Searching films that contain fluorine for a target minimum direct gap

We searched 9 films that contain fluorine for a minimum direct gap of 3.863 eV within 0.100 eV, calculating one candidate at a time with PBEsol in CP2K. The table lists the mean nearest-neighbour distance of each candidate, taken from earlier calculations.

```
candidate               crystal structure                    film  mean nearest-neighbour distance (Å)
Rb3Sr3C3S2O7F3(11-20)                   –   8 Å, S at the surface                                1.882
Rb3Sr3Se2C3O7F3(11-20)                  –  8 Å, Se at the surface                                1.895
CdPbF4(001)                             –  8 Å, Cd at the surface                                2.290
PbF2(001)                               –  8 Å, Pb at the surface                                2.405
MgF2(001)                          rutile                   7.6 Å                                1.943
SrF2(110)                        fluorite                   8.2 Å                                2.438
SnPbF4(001)                             –  8 Å, Sn at the surface                                2.340
RbSrCO3F(11-20)                         –   8 Å, O at the surface                                1.844
NaF(001)                        rock salt                  11.7 Å                                2.329
```

Earlier results for films that contain fluorine show that those with a larger mean nearest-neighbour distance mostly have a larger minimum direct gap, which guides the choice.

First up is RbSrCO3F(11-20): 3.635 eV. Below the target, hence Rb3Sr3Se2C3O7F3(11-20) next, whose mean nearest-neighbour distance of 1.895 Å is larger. Result: 2.745 eV. The result for Rb3Sr3Se2C3O7F3(11-20) went against the expected trend, so factors besides the mean nearest-neighbour distance matter. The search goes on. Since the value is too low, we pick CdPbF4(001) with its larger mean nearest-neighbour distance (2.290 Å) and obtain 3.892 eV. This lies close enough to the target of 3.863 eV, which makes this crystal the answer.